Which share of Ru replaced by W gives ZrRuSi (P-62m) the formation energy we want?

For ZrRuSi (P-62m), which share of Ru replaced by W gives a formation energy of -0.73 eV/atom, within 0.02 eV/atom? I find out by running MACE-MPA-0 calculations in MACE 0.3.16. You can choose among 0, 33.3, 66.7 and 100 %, since these are the settings at which runs can be done.

I begin with 0 %, which yields -0.95 eV/atom. Because the first setting was already the last one available in its direction, a value that is too low leaves me with one side to search. I pick 66.7 % and obtain -0.72 eV/atom. This meets the target of -0.73 eV/atom within the tolerance, and the search stops.